Let's find which of 16 crystals that contain tin reaches an elastic constant C33 of 155.77 GPa, within 9.00 GPa. The elastic constant C33 of each candidate comes from MACE-MPA-0 in MACE, one at a time.

So before starting, here is the formation energy of each candidate, as found in earlier calculations.

| candidate | structure | formation energy (eV/atom) |
|---|---|---|
| Si5Ge3Sn2 | R3m | 0.08 |
| EuSnN2 | P3m1 | -0.28 |
| NaSnP | P4/nmm | -0.06 |
| Zr2AuIrSn2 | R3m | -0.66 |
| Ge3SnTeSe3 | P4/mmm | -0.19 |
| CoPtSn4 | P4/mmm | -0.28 |
| AgSnTeSe | R3m | -0.24 |
| ZrRuSn2O6 | R3m | -1.79 |
| Sr3Zr2SnO9 | P4/mmm | -3.01 |
| CaTi2SnO6 | P4/mmm | -2.79 |
| Mg4SiGeSn2O12 | R3 | -2.33 |
| Ge3Sn3P8 | R-3m | 0.20 |
| Co3Ag3Sn2 | R3m | 0.25 |
| BaSnSeO2 | P4/mmm | -1.55 |
| Mg2Zn2Ge3SnO12 | R3 | -1.97 |
| Ni4Ag2Au3Sn3 | P-3m1 | -0.05 |

We can lean on what is known for crystals that contain tin. There, those with a higher formation energy have mostly shown a lower elastic constant C33, and this guides the choice.

The first candidate is Si5Ge3Sn2, which gives 134.19 GPa. Too low. We go to a lower formation energy and take Ge3SnTeSe3, whose formation energy is -0.19 eV/atom. That gives 137.92 GPa. A linear estimate from the last two results points to a formation energy of roughly -1.48 eV/atom. So we take BaSnSeO2, whose formation energy is -1.55 eV/atom, and get 129.76 GPa. Against what the rule of thumb suggests, BaSnSeO2 takes us further from the target, which shows the formation energy isn't the whole story. Since that's too low, we look for a lower formation energy. For ZrRuSn2O6 the formation energy is -1.79 eV/atom, and the result is 163.27 GPa. This result falls within the tolerance, which makes this crystal the one being looked for.